Minimum direct gap screening of crystals of three elements

Goal: pick, from 10 crystals of three elements, a crystal with a minimum direct gap of 3.7 eV within 0.2 eV. The minimum direct gap comes from r2SCAN runs in VASP, one candidate at a time.

For each candidate, the volume per atom is known from earlier calculations and appears in the following table.

| candidate | volume per atom (Å³) |
|---|---|
| Bi2TeO6 (Cmce) | 13.407 |
| Ca3MgO4 (Pmmm) | 12.831 |
| Si3Ge3N8 (P-6) | 11.325 |
| AlAuTe2 (I-42d) | 29.962 |
| Zn2SeS (R3m) | 21.105 |
| KInF4 (I-4m2) | 16.557 |
| Ta4Ag2O11 (R-3c) | 12.168 |
| Ag3AsSe3 (R3c) | 23.905 |
| GaIn5N6 (R3) | 14.855 |
| BaSiF6 (P2/m) | 13.725 |

Earlier results for crystals of three elements show that a larger volume per atom mostly goes with a smaller minimum direct gap. This guides the choice of the next candidate. We start with Ta4Ag2O11, which gives 2.9 eV. Below target. Next comes Si3Ge3N8, with a smaller volume per atom (11.325 Å³), and the result is 3.8 eV. That value meets the target, which identifies this crystal and ends the search.